For a set of 11 crystals that contain aluminium, the task is to find one with a minimum direct gap of 2.06 eV, within 0.06 eV. Candidates are calculated one by one with LDA in Quantum ESPRESSO. The crystal structures had been relaxed with PBE+D3(BJ) before these calculations. Below, the table lists the mean atomic mass of each candidate, which is already known.

```
candidate,mean atomic mass (u)
MgAl2Se2S2 (R-3m),42.9
Al3B5N8 (Pm),15.4
Al4TeSe2S (P3m1),53.2
AlBN2 (P3m1),16.5
AlB5N6 (P-6m2),13.8
AlB5N6 (Amm2),13.8
AlInPCl (R3m),52.1
Al2TeSe (P-6m2),65.1
Al4Te2SeS (P3m1),59.3
AlGaO3 (R3m),28.9
Al2PN (P-6m2),24.7
```

For crystals that contain aluminium, earlier results show that a higher mean atomic mass mostly goes with a smaller minimum direct gap, and the choice of candidates followed this trend. We start with Al2TeSe, which gives a minimum direct gap of 1.02 eV. Too low, so a crystal with a lower mean atomic mass is tried: MgAl2Se2S2, at 42.9 u, which gives 2.07 eV. The search stopped here, since this crystal gives the required value within the tolerance.